### Screening crystals of the CsCl type for a given Fermi velocity

Which of 13 crystals of the CsCl type has a Fermi velocity of 7.211 ×10⁵ m/s, within 0.400 ×10⁵ m/s? The Fermi velocity is calculated with LDA in GPAW, one candidate at a time. The structures used here had earlier been relaxed with PBE. Each candidate comes with a known mean atomic mass:

```
candidate	mean atomic mass (u)
InNi	86.8
AlFe	41.4
AlCo	43.0
TiCu	55.7
CoGe	65.8
SiSn	73.4
FeCo	57.4
CuPd	85.0
InAu	155.9
MnFe	55.4
InAg	111.3
LiAg	57.4
FeNi	57.3
```

Among crystals of the CsCl type, a higher mean atomic mass mostly goes with a higher Fermi velocity, according to earlier results. The choice of candidate follows this.

The first calculation, for FeCo, gives 3.464 ×10⁵ m/s. The result is too low. Next is InNi, whose mean atomic mass is higher at 86.8 u, and it gives 7.412 ×10⁵ m/s. It is therefore the crystal that was sought, and no further candidates need checking.